Goal: find, among 11 crystals of space group P-3m1 that contain oxygen, a crystal whose volume per atom is within 0.5 Å³ of 19.0 Å³. The volume per atom of each candidate is calculated separately with PBE in VASP.

The mean atomic mass of each candidate, known beforehand, is listed here.

| candidate | mean atomic mass (u) |
|---|---|
| Ge2Bi2O | 115.84 |
| In7O | 102.47 |
| CdSb2O2 | 77.59 |
| Cd3O2 | 73.85 |
| GaO5 | 24.95 |
| Hf2SiOF2 | 73.18 |
| Ta2Bi2O | 159.17 |
| Ge2Sb2O | 80.96 |
| Pb3O2 | 130.72 |
| Hf4N2O | 108.28 |
| Zn7O | 59.21 |

Earlier results show a trend for crystals of space group P-3m1 that contain oxygen. Those whose mean atomic mass is higher mostly have a larger volume per atom, and this guides the selection. For GaO5, the first candidate, the volume per atom comes out at 10.2 Å³. The result falls short of the target. Moving to a higher mean atomic mass, we take Ge2Sb2O (80.96 u), which gives 20.4 Å³. From a straight line through the last two points, the target lies at a mean atomic mass of about 73.27 u, so Hf2SiOF2, the nearest remaining candidate at 73.18 u, is next and gives 12.9 Å³. To bring the value up, CdSb2O2 is chosen for its higher mean atomic mass of 77.59 u. It yields 19.9 Å³. To bring the value down, Cd3O2 is chosen for its lower mean atomic mass of 73.85 u. It yields 18.9 Å³. The search therefore ends: this is the crystal sought.